We look for a crystal with a longitudinal speed of sound of 7.8 km/s, within 0.2 km/s, among 12 crystals of two elements. Each candidate is calculated separately with PET-OMAD-S, using UPET. The table below gives the mean nearest-neighbour distance of each candidate, taken from earlier calculations.

| candidate | structure | mean nearest-neighbour distance (Å) |
|---|---|---|
| Al3Cu4 | C2/m | 2.5329 |
| Ti3Mo4 | C2/m | 2.6473 |
| CoSi2 | fluorite | 2.3006 |
| NbMo | CsCl type | 2.7661 |
| Al3Pt | P-6m2 | 2.6528 |
| PtPb | NiAs type | 2.7883 |
| AlRu | NiAs type | 2.5566 |
| Cr2B | I4/mcm | 2.1547 |
| Si7C | P3m1 | 2.1772 |
| CdPt | WC type | 2.8201 |
| TiNb | CsCl type | 2.7923 |
| Hf2Ge | I4/mcm | 2.7461 |

The search is guided by a trend seen in earlier results for crystals of two elements, where a larger mean nearest-neighbour distance mostly comes with a lower longitudinal speed of sound.

1. The search starts with PtPb. Its calculated longitudinal speed of sound is 2.9 km/s.
2. The value is below the target. The next candidate therefore has a smaller mean nearest-neighbour distance: Cr2B, at 2.1547 Å, gives 8.4 km/s.
3. Joining the last two results with a straight line points to a mean nearest-neighbour distance of about 2.2238 Å. Among those still untried, Si7C (2.1772 Å) is nearest, and its result is 8.4 km/s.
4. As the result exceeds the target, we turn to a crystal with a larger mean nearest-neighbour distance, namely CoSi2 (2.3006 Å), which yields 7.8 km/s.

That value is close enough to the target of 7.8 km/s, so this crystal is the one sought.